Matching a wanted Debye temperature within crystals of two elements: a computational search

We search 12 crystals of two elements for one with a Debye temperature of 336.29 K (to within 30.00 K), calculating candidates one by one with r2SCAN in VASP. We list the known mean atomic mass for each candidate here.

| candidate | structure | mean atomic mass (u) |
|---|---|---|
| Fe3As | Pm-3n | 61 |
| Hf3Pd5 | P4/mmm | 133 |
| Al2Co | antifluorite | 38 |
| K2Se | antifluorite | 52 |
| SiGe | NiAs type | 50 |
| TaW | Cmmm | 182 |
| FeTe2 | Pnnm | 104 |
| YPt2 | cubic Laves | 160 |
| HgSe | P3_221 | 140 |
| TaN | wurtzite | 97 |
| SiO2 | C2/m | 20 |
| AlN | R3m | 20 |

We are guided by a trend from earlier results for crystals of two elements: a higher mean atomic mass mostly comes with a lower Debye temperature. Starting with K2Se, we obtain a Debye temperature of 191.90 K. The result is below the target. Next is SiO2, with a lower mean atomic mass of 20 u, giving 1041.70 K. Fitting a straight line to the last two results gives a mean atomic mass near 47 u. Running SiGe, at 50 u, yields 339.57 K. With 339.57 K, SiGe reaches the target of 336.29 K. The search took three runs.